Here we're looking for the biaxial strain in the (001) plane that gives Sc3AlN4 (C2/m) a volume per atom of 10.264 Å³, within 0.020 Å³. The calculations are done with PBEsol in the unnamed code. We can only run it at -2.4, -1.6, -0.8 and 0 %, so those are the settings to pick from.

Our first run is at -0.8 %, and it comes out at 10.369 Å³. The value so far is too high, and we know that stretching a crystal usually gives it more volume. That points us to -2.4 %, which gives 10.140 Å³. A linear estimate based on the last two runs says about -1.53 %. The nearest setting we have is -1.6 %, giving 10.254 Å³. That lands inside the tolerance around the target of 10.264 Å³, so we stop.